Problem: find the strain along [0001] under uniaxial stress for which the transverse strain of AlInBi2 (R-3m) equals -0.686 % within a tolerance of 0.100 %. Calculations use PBE in VASP 6.6.1. Consider only -3, -1.5, +1.5 and +3 %, since runs at any other setting are not possible here.

At +3 %, the calculation yields -1.490 %.

The current result is too low. It is known that a crystal that is stretched in one direction usually shrinks across it. The search therefore moves to +1.5 %, which gives -0.754 %.

This lies within the tolerance, and the search ends.